Finding the biaxial strain in the (001) plane that gives Na3ClO (Pm-3m) a target mean nearest-neighbour distance

For Na3ClO (Pm-3m), the biaxial strain in the (001) plane is sought at which the mean nearest-neighbour distance comes to 2.418 Å (within 0.001 Å). Calculations with PET-MAD-S 1.6 in UPET 0.3.1 were used for this. It should be kept in mind that calculations are possible at 0, +0.5, +1 and +1.5 % and at no other settings.

A first calculation was made at 0 %, giving 2.414 Å.

The value so far is too low. Since stretching a crystal usually moves its atoms apart, the next run uses +0.5 %, which gives 2.418 Å.

With this, the tolerance is satisfied and the search was stopped.